For Si4SnC (Imm2), the aim is a density of 3.832 g/cm³, within 0.008 g/cm³, and the biaxial strain in the (001) plane needed for it is sought through calculations with PBEsol in VASP. Runs could be performed at -3.6, -2.4, -1.2 and 0 % and at no other settings.

The search begins at 0 %, which gives 3.678 g/cm³. Here the value was too low, and stretching a crystal usually lowers its density. The next setting chosen on that basis was −2.4 %, giving 3.780 g/cm³. A straight line through the last two runs reaches the target at about −3.6 %. The nearest available setting is −3.6 %, which gives 3.830 g/cm³. Since this is within the tolerance of the target value, the search was complete after three runs.